This workflow searches for the pressure that brings the band gap of BeS (zinc blende) to 2.78 eV (tolerance 0.01 eV). Each run is a PBEsol calculation in GPAW. Runs are possible at 0, 3, 6, 9 and 12 GPa and at no other setting.

Starting at 9 GPa gives a value of 2.72 eV.

This is too low, and one run does not show which way to go, so a second run is made at 6 GPa. It gives 2.78 eV. This meets the target of 2.78 eV within the tolerance, which concludes the search.